### Finding the pressure that gives CdHgTeS (P4/mmm) the wanted mean nearest-neighbour distance

To find at which pressure the mean nearest-neighbour distance of CdHgTeS (P4/mmm) comes to 2.8055 Å, within 0.0020 Å, we ran calculations with PBEsol in the unnamed code. The available settings are limited to 0, 1.5, 3 and 4.5 GPa, and no runs are possible between or beyond them.

The first run, at 0 GPa, gives 2.8540 Å. The value so far is too high. Since pressure usually brings the atoms closer together, the next run moves to 3 GPa, which gives 2.8205 Å. A straight line through the last two runs reaches the target at about 4.3 GPa. The nearest available setting is 4.5 GPa, which gives 2.8058 Å. The value falls within the tolerance of the target, which completes the search in three runs.